Which of 15 crystals that contain copper has a Young's modulus of 165.4 GPa, within 4.0 GPa? The Young's modulus is calculated with MACE-MPA-0+D3(BJ) in MACE, one candidate at a time.

The following table lists the mean nearest-neighbour distance of the candidates. All values come from earlier calculations.

```
candidate      structure  mean nearest-neighbour distance (Å)
VCu3SeS3             R3m                                2.257
Cu2HgSiTe4         I-42m                                2.591
CuSiAsS              R3m                                2.214
AlInCu2O4           Pnnm                                1.899
GaCuS2              R-3m                                2.192
Cu2WSe2S2           Fmm2                                2.300
NbCuO3               R-3                                1.959
TlCu7O4             P2/m                                1.911
ScInCu2O4           P2/m                                1.919
AlGaCu2Te2Se2         C2                                2.460
Cu2HgSiSe4           I-4                                2.385
YAl2Cu3O6           C2/m                                1.894
AlInCu2O4           C2/m                                1.904
CuAgSe              Cmcm                                2.448
Y2ScCu2AgO6           C2                                1.981
```

Earlier results for crystals that contain copper show that those with a larger mean nearest-neighbour distance mostly have a lower Young's modulus. This guides the choice of candidate. AlInCu2O4 (Pnnm) is calculated first. It gives 139.7 GPa. Since the result is too low, YAl2Cu3O6 comes next. Its mean nearest-neighbour distance of 1.894 Å is smaller. The calculation gives 163.2 GPa. This crystal meets the target of 165.4 GPa. No more candidates need testing.